Finding a crystal with a chosen minimum optical phonon frequency among crystals of two elements

The aim is to find, among 12 crystals of two elements, one with a minimum optical phonon frequency of 128 cm⁻¹ within 4 cm⁻¹. Candidates are calculated one at a time with PET-OMat-S in UPET 0.3.1.

Values of bulk modulus from prior calculations are available for all candidates:

<table>
<tr><th>candidate</th><th>bulk modulus (GPa)</th></tr>
<tr><td>Ga7Mo (Fm-3m)</td><td>88</td></tr>
<tr><td>NbZn3 (Cu3Au type)</td><td>124</td></tr>
<tr><td>Fe3Pd (P-6m2)</td><td>158</td></tr>
<tr><td>FeW3 (Fm-3m)</td><td>241</td></tr>
<tr><td>FeNi5 (P-3m1)</td><td>175</td></tr>
<tr><td>La2O3 (P-3m1)</td><td>113</td></tr>
<tr><td>Ga4W (Immm)</td><td>108</td></tr>
<tr><td>ZnO (P4_2/mnm)</td><td>120</td></tr>
<tr><td>Ta2Mo3 (R-3m)</td><td>230</td></tr>
<tr><td>LiAg2 (CdI2 type)</td><td>57</td></tr>
<tr><td>La3In (Cu3Au type)</td><td>37</td></tr>
<tr><td>Nb15In (Pm-3m)</td><td>159</td></tr>
</table>

Previous calculations on crystals of two elements show a tendency for the minimum optical phonon frequency to be higher when the bulk modulus is higher, and this informs the selection.

First, Ga4W is calculated, giving 15 cm⁻¹.

As the value is below the target, FeW3 is tried next, having a higher bulk modulus (241 GPa). It yields 130 cm⁻¹.

With the target at 128 cm⁻¹, this result is close enough, and the search concludes with this crystal.